Screening crystals that contain gallium by their band gap

Which of 11 crystals that contain gallium has a band gap of 0.351 eV, within 0.050 eV? To find out, the band gap is calculated for one candidate at a time with optB88-vdW in SIESTA 5.4.2. Each candidate's mean atomic mass, known beforehand, appears in the table that follows.

\begin{tabular}{lrr}
\hline
candidate & structure & mean atomic mass (u) \\
\hline
AlGaInN3 & P3m1 & 42.26 \\
Ga4SbP3 & P-43m & 61.70 \\
AlGaIn2O6 & Cm & 42.23 \\
AlGaIn4N6 & P3m1 & 53.34 \\
AlGa3In2As6 & Cm & 76.28 \\
La2GaNi2As & Imm2 & 89.98 \\
GaBiO3 & cubic perovskite & 65.34 \\
GaAgO2 & R-3m & 52.40 \\
YGaIn2N4 & Pm & 55.54 \\
Ga2In2AsP3 & Pm & 67.12 \\
AlGa2As3 & P3m1 & 65.20 \\
\hline
\end{tabular}

Among crystals that contain gallium, a higher mean atomic mass has mostly gone together with a smaller band gap in earlier results, and the search uses this to decide which candidate to try. Our first calculation is for Ga2In2AsP3, and it returns a band gap of 0.000 eV. Being below the target, the result points toward a lower mean atomic mass, so we calculate YGaIn2N4 (55.54 u) and find 0.607 eV. A straight line through the last two results puts the target at a mean atomic mass of about 60.42 u. Of the candidates left, Ga4SbP3 comes nearest, at 61.70 u, and it gives 0.326 eV. With that, the search is over, since this crystal matches the target within the tolerance after three runs.